For Al5Cu (Pmmn), we look for the pressure that brings the lattice parameter c to 4.6437 Å, within 0.0020 Å. Each run uses r2SCAN in VASP 6.6.1. We can only run calculations at 0, 1.5, 3 and 4.5 GPa, so those are the settings we have to work with.

We begin with 1.5 GPa, which gives 4.6260 Å. Right now we are too low. Here the physics helps: pressure usually shortens the lattice parameters. That points us to 0 GPa, which gives 4.6426 Å. That is within the tolerance, so we stop here after two runs.